This entry tracks a search over biaxial strain in the (001) plane for RbAlCuN2 (P-4m2). The target is a density of 4.031 g/cm³ within 0.006 g/cm³, and each run uses MACE-MPA-0 in MACE. Available settings for the runs: -1, -0.5, 0, +0.5 and +1 %, and no others.

The search starts at 0 %, which gives 4.000 g/cm³. With the value too low and the fact that stretching a crystal usually lowers its density, -0.5 % is the next setting to run. It yields 4.030 g/cm³. This meets the tolerance. Search finished.